**Finding the strain along [111] under uniaxial stress that gives Si3As4 (P-43m) the wanted mean nearest-neighbour distance**

Question: which strain along [111] under uniaxial stress brings the mean nearest-neighbour distance of Si3As4 (P-43m) to 2.3856 Å, within 0.0030 Å? We use PBEsol calculations in GPAW to find out. You can run the calculation at -4.5, -3, -1.5 and 0 %, but at no other setting.

The search starts at 0 %, with a result of 2.4041 Å. The current value is too high. Because stretching a crystal usually moves its atoms apart, the next setting is −3 %. This run gives 2.3781 Å. A linear estimate from the last two runs gives about −2.1 %. The nearest setting available is −1.5 %. There we get 2.3906 Å. Settings −3 % and −1.5 % sit next to each other. The target 2.3856 Å falls between their results. Neither is close enough. The nearer one is −1.5 %, with 2.3906 Å. Drawing a line between them, we reach the target at about −2.1 %.